Task: find the biaxial strain in the (010) plane at which the volume per atom of Na2SiO3 (Cmc2_1) reaches 12.883 Å³, within 0.040 Å³. Calculations with PET-MAD-S 1.6 in UPET 0.3.1 answer this. Calculations can be set up at -2.4, -1.2, 0, +1.2 and +2.4 % and at no other settings.

The search begins at 0 %, with a result of 12.721 Å³. The current value is too low, and stretching a crystal usually gives it more volume. The search therefore moves to +2.4 %. The result there is 13.076 Å³.

A straight-line estimate gives about +1.1 %. The nearest setting, +1.2 %, yields 12.901 Å³. This is close enough to 12.883 Å³. The search is complete.